The density of crystals that contain selenium and the search for a target value

For 13 crystals that contain selenium, a density of 4.100 g/cm³ is sought, within 0.100 g/cm³. One candidate at a time is calculated, using PET-OMat-S+D3(BJ) in UPET.

The mean atomic mass of each candidate is available beforehand. It is shown here.

```json
[
  {"candidate": "GeSeS", "structure": "Pc", "mean atomic mass (u)": 61.22},
  {"candidate": "Cd5Te4Se", "structure": "I-4", "mean atomic mass (u)": 115.14},
  {"candidate": "NaIn2AgSe4", "structure": "I-4", "mean atomic mass (u)": 84.55},
  {"candidate": "ZnAl4CdSe8", "structure": "C2", "mean atomic mass (u)": 65.53},
  {"candidate": "Mg2Zn3SnSe3S3", "structure": "P31m", "mean atomic mass (u)": 58.05},
  {"candidate": "Mg3ZnTeSe3", "structure": "P1", "mean atomic mass (u)": 62.85},
  {"candidate": "W2Mo2Se7S", "structure": "Pm", "mean atomic mass (u)": 95.37},
  {"candidate": "ZrSeS", "structure": "C2/m", "mean atomic mass (u)": 67.42},
  {"candidate": "BiSbSe3", "structure": "C2/m", "mean atomic mass (u)": 113.53},
  {"candidate": "In2SeS", "structure": "P3m1", "mean atomic mass (u)": 85.17},
  {"candidate": "In6Te3Se2S", "structure": "Cm", "mean atomic mass (u)": 105.14},
  {"candidate": "GaIn3SeS3", "structure": "Pm", "mean atomic mass (u)": 73.67},
  {"candidate": "Ti2Sn2SeS7", "structure": "P3m1", "mean atomic mass (u)": 53.05}
]
```

For crystals that contain selenium, earlier results indicate that mean atomic mass and density mostly rise together. The candidates are chosen with this in mind.

1. First, W2Mo2Se7S is calculated. The result is 8.082 g/cm³.
2. The value is too high. The next candidate, Mg2Zn3SnSe3S3, has a lower mean atomic mass (58.05 u). For it, 4.058 g/cm³ is obtained.

This is the crystal that was looked for, and the search ends.